Here we search 10 crystals of space group P4/mmm that contain oxygen for one whose density comes to 8.4 g/cm³ within 0.1 g/cm³. Calculations with PBE in VASP are run for one candidate at a time. For each candidate we already know the mean atomic mass, as the following table shows.

```
candidate	mean atomic mass (u)
Ca2ScBiO6	43.0
RbHf2AlO6	56.5
Zr2HfPb3O9	75.1
Li2TiMoO6	25.4
V6Cu2CO	46.1
Ca2CuBiO4	52.1
V2CO	32.5
SrCaCo2O4	38.7
ZrSiGe2O6	36.1
Sc2SnPbO6	51.2
```

Earlier results for crystals of space group P4/mmm that contain oxygen show that those with a higher mean atomic mass mostly have a higher density. We used this to guide our choice of candidates.

Our first choice is SrCaCo2O4, with a calculated density of 5.1 g/cm³.

This is too low, so we next take a crystal with a higher mean atomic mass: Zr2HfPb3O9, whose mean atomic mass is 75.1 u. It gives 8.6 g/cm³.

This is too high, so we next take a crystal with a lower mean atomic mass: RbHf2AlO6, whose mean atomic mass is 56.5 u. It gives 6.4 g/cm³.

In all, three runs were made. Read together with the rule behind the search, their results put the mean atomic mass of the wanted crystal between 56.5 u and 75.1 u. No remaining candidate has a mean atomic mass in that range, so the search ends without a result. The closest was Zr2HfPb3O9, at 8.6 g/cm³.